## Crystals of space group P3m1: screening by effective electron mass

Calculations with WC in SIESTA are used to identify, among 12 crystals of space group P3m1, a crystal with an effective electron mass of 1.21 mₑ, within 0.01 mₑ. Candidates are taken one at a time.

The table below lists the minimum direct gap of each candidate as obtained in earlier calculations.

| candidate | minimum direct gap (eV) |
|---|---|
| LaY2ScO6 | 3.7 |
| Mg5HgSe2S4 | 1.4 |
| MgZnCdS3 | 1.8 |
| Y2AlInN4 | 1.2 |
| MgPb2Se2S | 0.7 |
| Mg3HgSeS3 | 1.4 |
| CuAuI2 | 0.5 |
| Zn8Se3S5 | 1.6 |
| ZnBeTeSe | 1.4 |
| Cd3HgSeS3 | 0.5 |
| MgZnCdTe3 | 1.1 |
| MgZnCdSe3 | 1.1 |

Previous results for crystals of space group P3m1 show minimum direct gap and effective electron mass rising together in most cases, those with a larger minimum direct gap having a larger effective electron mass. This was used to direct the search.

Starting with ZnBeTeSe, the calculated value is 0.19 mₑ. This result is too low, so a crystal with a larger minimum direct gap is taken next: LaY2ScO6, with 3.7 eV. It gives 1.21 mₑ. This crystal is therefore the one sought.